Question: which of 13 crystals that contain tantalum has a basal-plane Drude plasma energy of 7.412 eV, within 0.100 eV? The basal-plane Drude plasma energy is calculated for one candidate at a time with PBE in GPAW. Below are the candidates with their Fermi velocity, obtained in earlier calculations.

```
candidate,structure,mean Fermi velocity (×10⁵ m/s)
ZrTaGe2,R-3m,4.42
TaNbGe2,R-3m,4.50
HfTaC2,P-3m1,5.97
TaNbC2,P-3m1,4.19
TaB2,P6/mmm,8.59
TaMoN,R3m,3.84
TaMo,P4/nmm,7.01
TaMoSi2,R-3m,3.58
TaRe,P4/nmm,3.64
TaNi2,I4/mmm,4.10
TaWC,P3m1,6.57
ZrTaC2,R-3m,7.19
TiTaGe2,P4/mmm,3.95
```

Earlier results for crystals that contain tantalum show that those with a higher Fermi velocity mostly have a higher basal-plane Drude plasma energy. This guides the choice of candidates.

1. TaB2 was calculated first and gives 8.890 eV.
2. With the result too high, the search moves to TaMo, whose Fermi velocity is 7.01 ×10⁵ m/s, a lower value. It yields 7.430 eV.

Since this crystal fits, the search stops after two runs.